Find the biaxial strain in the (11-20) plane that brings the mean nearest-neighbour distance of WTeO6 (P6/mmm) to 1.896 Å within 0.002 Å. Calculations use r2SCAN in VASP 6.6.1. The runs are restricted to -1.2, 0, +1.2 and +2.4 %, and no other settings are available.

A first calculation at +1.2 % yields 1.907 Å. At present the value is too high. It is known that stretching a crystal usually moves its atoms apart, so the search moves to −1.2 %. This gives 1.881 Å.

A straight line through the last two runs reaches the target at about +0.2 %. The nearest available setting is 0 %, which gives 1.895 Å. That is close enough to the target, so we stop here.